We looked for the strain along [001] under uniaxial stress at which the volume per atom of ZrTiN2 (P4/mmm) comes to 10.93 Å³, give or take 0.02 Å³. All runs were done with PBE in VASP. Keep in mind that results exist only at -1.5, 0, +1.5 and +3 %.

At 0 %, the first result is 11.02 Å³.

So far the result is too high. We know that stretching a crystal usually gives it more volume, so the search moves to -1.5 %. That run gives 10.92 Å³.

That is within the tolerance, so the search stops here.